This section determines the biaxial strain in the (10-10) plane at which the strain normal to the plane of Al3As2P (P3m1) reaches -0.642 %, within 0.200 %, using GFN1-xTB calculations in tblite 0.8.0. Calculations are available only at the settings -2, -1, +1 and +2 %.

At +2 %, the initial run gives -1.518 %.

It is known that a crystal that is stretched in a plane usually gets thinner across it. As the result so far is too low, the search moves to +1 %, where the value is -0.777 %.

The setting +1 % satisfies the target, giving -0.777 %. In total, two runs were made.